For ZrP (rock salt), a volume per atom of 17.7 Å³ is targeted, with a tolerance of 0.1 Å³. The pressure is varied, and each setting is calculated with PBEsol in GPAW. Runs could be carried out at 0, 2.5, 5 and 7.5 GPa and at no other setting.

A first calculation is made at 0 GPa. It yields 17.9 Å³. The value obtained so far was too high. It is known that pressure lowers the volume per atom. The next run therefore used 2.5 GPa, on the side this points to. It gave 17.6 Å³. This value is within the tolerance. The search ends after two runs. Interpolation between the calculated points gives about 1.67 GPa for exactly 17.7 Å³.